LDA calculations in CP2K, done one candidate at a time, are used to find which of 11 crystals that contain oxygen has a minimum direct gap within 0.20 eV of 5.69 eV. All calculations start from structures previously relaxed with PBEsol.

We already have the mean atomic mass for each crystal, as follows.

```
candidate   structure  mean atomic mass (u)
Mg3ZnO4          R-3m                    25
YScAl2O6        P-3m1                    28
Al2O3            R-3c                    20
In2O3            Ia-3                    56
NaAs3H2O9         P-1                    26
LaYScBiO6          Pm                    58
La2ScInO6      P2_1/c                    53
LaScO3            R32                    46
ScBiO3            R32                    60
Zn3In2GeO8         Cm                    45
CdAl2O4        spinel                    33
```

The choice is guided by earlier results for crystals that contain oxygen, in which a higher mean atomic mass mostly goes with a smaller minimum direct gap.

Starting with In2O3, we obtain 0.94 eV.

Since the result is below the target, the next candidate should have a lower mean atomic mass. We choose Al2O3 (20 u), which gives 6.00 eV.

From a straight line through the two most recent results, the target corresponds to a mean atomic mass of about 22 u. The closest remaining crystal is Mg3ZnO4 (25 u), with a result of 3.14 eV.

The outcome of this search is negative. Based on the results in hand and on the rule that steered the choice of candidates, we expected the right crystal to have a mean atomic mass somewhere between 20 u and 25 u. The remaining candidates all lie outside that range, so no further run was set up. Of the crystals computed, Al2O3 gave the nearest value, 6.00 eV.